**Finding the biaxial strain in the (10-10) plane at which In2CuAuSn4 (P-3m1) reaches a target density**

Target: a density of 7.62 g/cm³ for In2CuAuSn4 (P-3m1), within 0.01 g/cm³. Setting to vary: biaxial strain in the (10-10) plane. Each value is calculated with PET-OMat-S in UPET 0.3.1. Runs are possible only at -2.4, -1.6, -0.8 and 0 %.

The search begins at 0 %, where the value is 7.56 g/cm³.

The current result is too low. We know that stretching a crystal usually lowers its density. So we move to -0.8 %. The result there is 7.62 g/cm³. This is within the tolerance. The search ends after two runs.